The density of Lu2TlAg (Heusler) depends on the pressure. We look for the pressure that gives 12.18 g/cm³, within 0.04 g/cm³. For this we run r2SCAN calculations in VASP 6.6.1. Settings in between cannot be run. The allowed settings are 0, 1.5, 3, 4.5 and 6 GPa.

The first setting tried is 0 GPa. It yields 11.54 g/cm³. The last result was too low. The next step follows from the fact that pressure raises the density. We therefore try 1.5 GPa. The run gives 11.77 g/cm³. By a straight line through the last two points, the target lies at about 4.2 GPa. We run at 4.5 GPa, the nearest setting. This gives 12.17 g/cm³. The value lies within the tolerance. We stop after three runs.